The aim is to find which of 10 crystals of space group R3m that contain tellurium has a band gap of 0.395 eV, to within 0.020 eV. The band gap is calculated for one candidate at a time with PBE in FLEUR. All structures used here had previously been relaxed with PBEsol.

The table below gives the known mean atomic mass of every candidate.

| candidate | mean atomic mass (u) |
|---|---|
| ScAgTe2 | 102.0 |
| LiSbTeO | 68.1 |
| ZnCdTeSe | 96.1 |
| MnZnTe2 | 93.9 |
| Ge4Sn3Te3Se4 | 96.1 |
| MnHgTe2 | 127.7 |
| GeTe | 100.1 |
| Mg2Zn2TeSe3 | 68.0 |
| MnCdTe2 | 105.6 |
| InCuTe2 | 108.4 |

For crystals of space group R3m that contain tellurium, previous results suggest that the band gap is mostly smaller when the mean atomic mass is higher, and the candidates are chosen with this in mind. The first candidate is ZnCdTeSe, with a band gap of 0.759 eV. The value is above the target. The next candidate has a higher mean atomic mass: InCuTe2, at 108.4 u, which gives 0.000 eV. Drawing a straight line through the two latest results gives a mean atomic mass of about 102.0 u. ScAgTe2, with 102.0 u, is the nearest of those remaining and gives 0.158 eV. As the result is too low, the search moves to a lower mean atomic mass, choosing GeTe (100.1 u). This gives 0.399 eV. That matches the target of 0.395 eV, and the search stops after four runs.